This search goes through 12 films with (11-20) faces that contain phosphorus, calculating one ionisation energy at a time with HSE06 in VASP 6.6.1, until one comes within 0.1 eV of 5.4 eV. Before these calculations, the structures had been relaxed with another method, PBE.

From earlier calculations, the candidates have the following values of band gap.

| candidate | crystal structure | film | band gap (eV) |
|---|---|---|---|
| AlInAsP(11-20) | R3m | 6.2 Å | 1.11 |
| In2PN(11-20) | P3m1 | 3.9 Å | 2.43 |
| Al4SbAsP2(11-20) | R3m | 10.1 Å | 1.04 |
| Li3LaSbP(11-20) | P3m1 | 8.9 Å | 1.34 |
| In6BiSb3P2(11-20) | – | 7 Å, P at the surface | 0.84 |
| GaInAsP(11-20) | R3m | 4.1 Å | 2.50 |
| In2B2SbP3(11-20) | – | 7 Å, Sb at the surface | 0.97 |
| AlGa2SbP2(11-20) | P3m1 | 6.1 Å | 0.88 |
| Al5As3P2(11-20) | R3m | 8.0 Å | 1.93 |
| GaCuPCl(11-20) | R3m | 7.7 Å | 2.87 |
| In4SbAsP2(11-20) | – | 9 Å, As at the surface | 1.40 |
| Al4GaP5(11-20) | R3m | 5.8 Å | 1.14 |

Among films with (11-20) faces that contain phosphorus, earlier results suggest that the ionisation energy is mostly higher when the band gap is larger. The search makes use of this trend.

1. First, we calculate In6BiSb3P2(11-20). The result is 5.1 eV.
2. That is too low. Moving to a larger band gap, we take Al4GaP5(11-20), whose band gap is 1.14 eV. Its result is 6.1 eV.
3. From a linear estimate, a band gap of about 0.93 eV should hit the target. Of the remaining crystals, In2B2SbP3(11-20) is closest at 0.97 eV, and its result is 5.0 eV.
4. The linear estimate from the last two results is a band gap of about 1.03 eV. The closest remaining candidate is Al4SbAsP2(11-20), with 1.04 eV, and it yields 5.4 eV.

With a result this close to 5.4 eV, this crystal is the answer, found after four runs.